The density of TiMo3N4 (P2/m) should come to 8.382 g/cm³ (tolerance 0.010 g/cm³). The biaxial strain in the (100) plane is varied, and each setting is calculated with MACE-MPA-0 in MACE. Calculations are limited to -2.4, -1.6, -0.8 and 0 %.

At 0 % the result is 8.166 g/cm³. So far the value is too low. Known from physics: stretching a crystal usually lowers its density. Next run uses -0.8 % and gives 8.241 g/cm³. A straight line through the last two runs reaches the target at about -2.30 %. The nearest available setting is -2.4 %, which gives 8.376 g/cm³. Close enough to 8.382 g/cm³. Stopped after three runs.